The share of P replaced by As at which the density of AlP (wurtzite) reaches 2.84 g/cm³, within 0.07 g/cm³, was determined from r2SCAN+D3(BJ)-ATM calculations performed with the unnamed plane-wave code. Runs can be performed only at the settings 0, 33.3, 66.7, 83.3 and 100 %, and no intermediate values are accessible.

The search was started at 100 %, where 3.74 g/cm³ was found.

The first run sat at the edge of the available settings and exceeded the target. The search therefore moved inward to 83.3 %, where the result was 3.53 g/cm³.

The target is reached at about 28 % according to a straight line through the last two results. At 33.3 %, the closest available setting, 2.86 g/cm³ was found.

This result agrees with the target within the tolerance, so that no further runs were required.

For reference, the runs discussed above are tabulated below in the order in which they were made.

```
share replaced (%)  density (g/cm³)
100                            3.74
83.3                           3.53
33.3                           2.86
```